## Strain along [010] under uniaxial stress required for a target transverse strain in GaInO3 (Cm)

To find the strain along [010] under uniaxial stress giving GaInO3 (Cm) a transverse strain of 0.405 % (tolerance 0.040 %), a series of PBEsol calculations was run in VASP. Runs are limited to -1.5, -0.75, +0.75 and +1.5 %.

A first calculation at +1.5 % yields -0.443 %.

A crystal that is stretched in one direction usually shrinks across it, and the value so far is too low. The next run accordingly uses +0.75 % and yields -0.218 %.

A straight line through the last two points meets the target at about -1.33 %, so the next run is at -1.5 %, the nearest available setting. It gives 0.411 %.

The result is within the tolerance, so no further runs are needed. Total: three runs.